Which pressure gives HgPI2N (Amm2) the change in volume per atom we want?

Here the task is to tune the pressure until the change in volume per atom of HgPI2N (Amm2) is -13.01 %, within 0.60 %. The runs are done with optB88-vdW in CP2K. In this exercise, calculations are limited to 1, 2, 3 and 4 GPa.

The calculation at 1 GPa comes out at -7.88 %. With 2 GPa, the next run gives -12.79 %. This is the only direction left, because the first run used the last setting at one end of the range and its value was too high. With -12.79 % at 2 GPa, the target of -13.01 % is met after two runs.